We want the density of Si3SnO8 (P2/m) at 5.486 g/cm³, within 0.060 g/cm³. Calculations with PBE in the unnamed code tell us which share of Si replaced by Ge achieves this. We treat the settings as a discrete list: 0, 33.3, 66.7 and 100 %. A run at any value outside this list is not possible.

We start with 66.7 % and obtain 5.827 g/cm³.

The value lies above the target. A single run gives no direction, so we add a second run at 0 %, which gives 5.040 g/cm³.

We fit a straight line to the last two runs and read off about 38 %. The run at 33.3 %, nearest to that, gives 5.453 g/cm³.

That value lies close enough to the target, 5.486 g/cm³, and we stop after three runs.

We now collect the runs above in one table, keeping the order in which they ran.

| share replaced (%) | density (g/cm³) |
|---|---|
| 66.7 | 5.827 |
| 0 | 5.040 |
| 33.3 | 5.453 |